Which of the 13 point defects in crystals that contain indium has a defect formation energy of 6.376 eV, within 0.300 eV? We calculate the defect formation energy of one candidate after another with MACE-MPA-0+D3(BJ) in MACE 0.3.16. For reference, the table lists the outward shift of the neighbours of each candidate, taken from earlier calculations.

| candidate | crystal structure | defect | mean outward shift of neighbours (Å) |
|---|---|---|---|
| GaInTeSe | R3m | Te-on-In antisite, +1% biaxial strain in the (0001) plane, cell of 28 atoms | 0.1 |
| AlInCdTe4 | I-4 | Cd vacancy, cell of 34 atoms | -0.3 |
| In2CuAgSe4 | I-4 | Ag vacancy, cell of 31 atoms | -0.3 |
| GaInTe2 | P-6m2 | In-on-Te antisite (next to 3 Ga), cell of 32 atoms | -0.1 |
| GaIn4As5 | R3m | As vacancy (site 1 of 5), cell of 29 atoms | -0.5 |
| GaInO3 | Cm | Ga-on-In antisite (6-fold site), cell of 30 atoms | 0.0 |
| GaInN2 | R3m | Ga vacancy, cell of 27 atoms | 0.2 |
| AlInO3 | R3c | Al vacancy, cell of 39 atoms | 0.1 |
| InN | wurtzite | In vacancy, cell of 35 atoms | 0.1 |
| In2TeSe | Pmn2_1 | In vacancy (site 1 of 4), cell of 31 atoms | -0.4 |
| In3SbAs2 | P3m1 | As vacancy (site 1 of 2), cell of 23 atoms | -0.5 |
| In2Ge2O7 | Fd-3m | In vacancy, cell of 43 atoms | 0.1 |
| In5Sb2P3 | Cm | Sb vacancy (site 2 of 2), cell of 29 atoms | -0.6 |

Since earlier results for point defects in crystals that contain indium show that a larger outward shift of the neighbours mostly comes with a higher defect formation energy, we choose the next candidate with this in mind. Beginning with the In vacancy in InN, we find a defect formation energy of 4.805 eV. As this falls short, the next choice is the Ga vacancy in GaInN2, whose outward shift of the neighbours of 0.2 Å is larger, and its result is 6.563 eV. This crystal satisfies the target of 6.376 eV, which ends the search.